# Finding the pressure that gives LuTaO4 (P-4m2) a target band gap

For LuTaO4 (P-4m2), I need the pressure that brings the band gap to 1.82 eV, within 0.01 eV. The runs use LDA in FLEUR. All structures had been relaxed with PBEsol first. I have no settings other than 0, 3, 6 and 12 GPa to work with.

I begin with 0 GPa and get 1.96 eV.

I started at one end of the available settings and the value was too high. Every remaining setting lies on one side. With 3 GPa the value is 1.93 eV.

Drawing a straight line through the last two results, I expect the target at about 14.0 GPa. At 12 GPa, the nearest setting, the result is 1.82 eV.

That meets the target of 1.82 eV, and I end the search.

For reference, I list the runs above in chronological order.

| pressure (GPa) | band gap (eV) |
|---|---|
| 0 | 1.96 |
| 3 | 1.93 |
| 12 | 1.82 |